### Tuning the minimum direct gap of MoTeS (R3m) by pressure

This search looks for the pressure at which MoTeS (R3m) has a minimum direct gap of 1.715 eV, within 0.006 eV. Each run uses TASK in GPAW. The structures used here come from an earlier relaxation with PBE+D3(BJ). Runs are available only at 0, 1, 2 and 4 GPa.

Starting at 2 GPa, the calculation gives 1.727 eV. The value is above the target. The direction is not yet known. A second run at 0 GPa gives 1.663 eV.

The target falls between the values at 0 GPa and 2 GPa. A run at 1 GPa gives 1.696 eV. The result for 1 GPa lies on one side of 1.715 eV, and the result for 2 GPa lies on the other. No setting lies between 1 GPa and 2 GPa. Neither result is close enough. The nearer result belongs to 2 GPa and is 1.727 eV. A linear estimate for the target setting is about 1.6 GPa.